**Tuning the distance to the site's neighbours of Al4NiPt2Ir (Pmm2) by share of Al replaced by Cd**

The share of Al replaced by Cd is varied until the calculated distance to the site's neighbours of Al4NiPt2Ir (Pmm2) comes within 0.0200 Å of 2.8710 Å. All runs use PET-OMat-S in UPET. Results may be obtained at 0, 6.25, 12.5 and 25 %, but not at intermediate or other settings.

Starting at 12.5 %, the calculation gives 2.9107 Å. Since the value is too high and its dependence on the setting is not yet known, a further run is made at 0 %. It gives 2.8254 Å. The straight line through the two most recent points crosses the target at about 6.7 %. A run at 6.25 %, the nearest available setting, gives 2.9085 Å. The search ended without a matching setting. The results for 0 % and 6.25 %, adjacent among the available settings, bracket the target of 2.8710 Å, yet both lie outside the tolerance. The nearest result, 2.9085 Å, belongs to 6.25 %, and a straight line between the two results reaches the target at approximately 3.4 %.